The task: find the biaxial strain in the (001) plane that gives HfSnPb2O6 (P4mm) a volume per atom of 14.070 Å³, within 0.020 Å³. We calculate with PET-OMAD-S in UPET 0.3.1. Our data set gives results at -1, -0.5, 0, +0.5 and +1 % only.

Run one uses 0 % and yields 13.886 Å³. Here stretching a crystal usually gives it more volume. Our result is too low, so +0.5 % is the sensible next step. It yields 13.972 Å³. A straight line through the last two runs reaches the target at about +1.07 %. The nearest available setting is +1 %. It gives 14.062 Å³. This is close enough. We end the search here.